We search 10 crystals of space group P3m1 that contain nitrogen for one with a band gap of 1.148 eV to within 0.050 eV, running AM05 calculations in Quantum ESPRESSO one candidate at a time. Before these calculations, all structures had been relaxed with PBE.

We already have the mean atomic mass for all candidates, as listed below.

```
candidate  mean atomic mass (u)
GaIn2As2N                    77
In2AsN                       80
GaIn3N4                      59
AlGa2N3                      35
Ga2InN3                      49
Al3InN4                      31
Ti2NbCN2                     38
YGa2N3                       45
Y3GaN4                       49
HfTi2CN2                     52
```

Earlier results for crystals of space group P3m1 that contain nitrogen show that those with a higher mean atomic mass mostly have a smaller band gap. We use this to guide the choice.

1. For GaIn3N4, the first candidate, we obtain 0.000 eV.
2. Since the result is below the target, we pick a crystal with a lower mean atomic mass, namely AlGa2N3 (35 u). It gives 2.205 eV.
3. Since the result is above the target, we pick a crystal with a higher mean atomic mass, namely HfTi2CN2 (52 u). It gives 0.000 eV.
4. Linear estimate from the last two results: a mean atomic mass of about 43 u. The nearest remaining candidate is YGa2N3, with 45 u, and it gives 1.151 eV.

This crystal is the one we were looking for, and the search stops here.